We have 15 crystals of four elements and want the one whose maximum zone-centre phonon frequency without LO shift is 338.93 cm⁻¹, give or take 20.00 cm⁻¹. Using PBEsol in the unnamed code, we compute the maximum zone-centre phonon frequency without LO shift candidate by candidate. For reference, these are the mean nearest-neighbour distances of the candidates from earlier calculations.

| candidate | structure | mean nearest-neighbour distance (Å) |
|---|---|---|
| Zn4SiGeO8 | I-4 | 1.78 |
| CdSiAsP | I2_12_12_1 | 2.36 |
| Zn3Hg3Te4Se2 | P3m1 | 2.62 |
| Ca2TaBiO6 | Pmm2 | 2.04 |
| CdWPb2O6 | Imm2 | 2.03 |
| ZrTaAlC | P6_3mc | 2.37 |
| Mg2Zn2TeSe3 | R3m | 2.52 |
| ScIn2BN4 | Cm | 1.84 |
| TiAgIrRu | P3m1 | 2.68 |
| Ga2InAsP2 | Imm2 | 2.40 |
| MgZnSnO3 | P3m1 | 2.04 |
| Zn2CdSe2S | P3m1 | 2.41 |
| SiGeSnN4 | Cm | 1.90 |
| HfMoPC | P3m1 | 2.30 |
| Ti4AlInC2 | P-6m2 | 2.31 |

We can use a trend from earlier results. For crystals of four elements, the maximum zone-centre phonon frequency without LO shift is mostly lower where the mean nearest-neighbour distance is larger. Our first calculation, for MgZnSnO3, gives 567.86 cm⁻¹. Too high, so we move to a larger mean nearest-neighbour distance and try Ti4AlInC2 (2.31 Å), which gives 657.58 cm⁻¹. This goes against the rule of thumb: Ti4AlInC2 takes us further from the target. The mean nearest-neighbour distance is only part of the story, so we keep looking. Since the result is above the target, we pick TiAgIrRu, with a larger mean nearest-neighbour distance of 2.68 Å. Result: 243.60 cm⁻¹. A linear estimate from the last two results points to a mean nearest-neighbour distance of roughly 2.59 Å. The closest remaining candidate is Zn3Hg3Te4Se2, at 2.62 Å, which gives 212.91 cm⁻¹. Contrary to the tendency, the result for Zn3Hg3Te4Se2 moves away from the target. Other factors besides the mean nearest-neighbour distance matter, and we go on. Since the result is below the target, we pick Mg2Zn2TeSe3, with a smaller mean nearest-neighbour distance of 2.52 Å. Result: 332.52 cm⁻¹. This is the crystal we were looking for, found after five runs.